# Product of resistivity and mean free path across elemental crystals: looking for a match

Goal: among 9 elemental crystals, one with a product of resistivity and mean free path of 4.24 ×10⁻¹⁶ Ω m², within 0.20 ×10⁻¹⁶ Ω m². I run WC in FLEUR on the candidates one after the other. Before these runs, the structures were relaxed with PBE. The Fermi velocity for every candidate is known from previous runs. Here they are:

```
candidate  mean Fermi velocity (×10⁵ m/s)
Cu (fcc)                             10.7
Ru (fcc)                              6.6
Co (fcc)                              3.7
W (bcc)                               8.0
Pd (fcc)                              2.8
Li (fcc)                              8.0
Ir (fcc)                              7.6
Ta (bcc)                              5.9
Ag (fcc)                             13.9
```

Among elemental crystals, a higher Fermi velocity has mostly gone with a larger product of resistivity and mean free path in earlier results, so I let that guide the choice.

First run: Li, with a product of resistivity and mean free path of 9.38 ×10⁻¹⁶ Ω m². Above target. Next candidate: Pd, Fermi velocity 2.8 ×10⁵ m/s, which is lower. It gives 4.31 ×10⁻¹⁶ Ω m². Close enough to 4.24 ×10⁻¹⁶ Ω m². This is the one.